In this example we ask at which biaxial strain in the (0001) plane the minimum direct gap of Mo2Se3S (P3m1) reaches 0.91 eV, within 0.03 eV. We answer the question with calculations using LDA in Quantum ESPRESSO. All structures had been relaxed beforehand, using r2SCAN+D3(BJ). The available settings are limited to -3, -1.5, 0, +1.5 and +3 %, and the answer must be sought among these.

A first calculation is made at 0 %. The result is 1.13 eV. We are above the target, and from one result we cannot yet tell the direction. We therefore calculate at +3 % as well, with the result 0.86 eV. Since the results at 0 % and +3 % enclose the target, the next run is at +1.5 %, between the two. The result is 0.99 eV. At this stage we have tried the neighbouring settings +1.5 % and +3 %. The target of 0.91 eV lies between their results, but neither falls within the tolerance, so the search stops here. The nearest result belongs to +3 % and equals 0.86 eV. A linear estimate places the target at roughly +2.4 %.